**Target minimum direct gap of ZnSiN2 (P3m1): search over biaxial strain in the (0001) plane**

For ZnSiN2 (P3m1), the biaxial strain in the (0001) plane is to be found at which the minimum direct gap equals 1.582 eV to within 0.009 eV. The question is answered by calculations with GLLB-SC, using GPAW 26.7.0. All calculations were performed on structures previously relaxed with PBE. No settings other than 0, +0.75, +1.5 and +2.25 % were considered in the calculations.

The value obtained in the first run, at 0 %, is 1.762 eV. A value that was too high was obtained in the first run, which used one of the two extreme settings. The remaining candidates all lay on one side, and +1.5 % was taken next. The result was 1.654 eV. The last two runs, joined by a straight line, place the target at about +2.50 %. At +2.25 %, the nearest setting available, 1.586 eV is obtained. This value lies within the tolerance, so the search was concluded after three runs.